# Setting the mean nearest-neighbour distance of YOs2ReSi2 (Cmmm) by means of pressure

The mean nearest-neighbour distance of YOs2ReSi2 (Cmmm) depends on the pressure. The aim is a value of 2.5417 Å, within 0.0010 Å. The runs use PET-OMAD-S in UPET. Calculations are available only at 0, 1.5, 3, 4.5 and 6 GPa.

The starting point is 4.5 GPa. There the value is 2.5461 Å.

A result that is too high calls for a change of setting. The change is chosen because pressure usually brings the atoms closer together. 6 GPa is taken next. It yields 2.5412 Å.

The result matches the target of 2.5417 Å within the tolerance. No further run is needed.